**A wanted mean nearest-neighbour distance for SiGe2Sn (I-42d), reached by changing the biaxial strain in the (001) plane**

The mean nearest-neighbour distance of SiGe2Sn (I-42d) should reach 2.4741 Å within 0.0010 Å. The biaxial strain in the (001) plane is varied to find the point. Method: PBE, program: VASP. The available settings are -3, -2, -1 and 0 %. No others can be run.

Run 1, at 0 %: 2.5026 Å.

The value so far is too high. It is known that stretching a crystal usually moves its atoms apart. So the next setting is −1 %. It gives 2.4927 Å.

The last two points on a straight line give about −2.9 % for the target. The run goes to −3 %, the nearest option, and gives 2.4735 Å.

The value is within the tolerance. The target was 2.4741 Å. Runs made: three runs.